Control of the pressure to set the minimum direct gap of Y2GaInO6 (P-6m2)

We determine the pressure at which the minimum direct gap of Y2GaInO6 (P-6m2) reaches 2.784 eV within 0.010 eV, using PBEsol calculations in the unnamed plane-wave code. Calculations are available only at the following settings: 0, 2, 4 and 8 GPa.

The search starts at 0 GPa, giving 2.636 eV. An extreme setting was tried first. Its result was too low, which leaves only the settings on one side of it. Of these, 2 GPa is run next and gives 2.708 eV. A straight line through the last two runs reaches the target at about 4.1 GPa. The nearest available setting, 4 GPa, gives 2.778 eV. With this result inside the tolerance, the search concludes after three runs.

The complete run sequence, in order of execution, is given below.

<table>
<tr><th>pressure (GPa)</th><th>minimum direct gap (eV)</th></tr>
<tr><td>0</td><td>2.636</td></tr>
<tr><td>2</td><td>2.708</td></tr>
<tr><td>4</td><td>2.778</td></tr>
</table>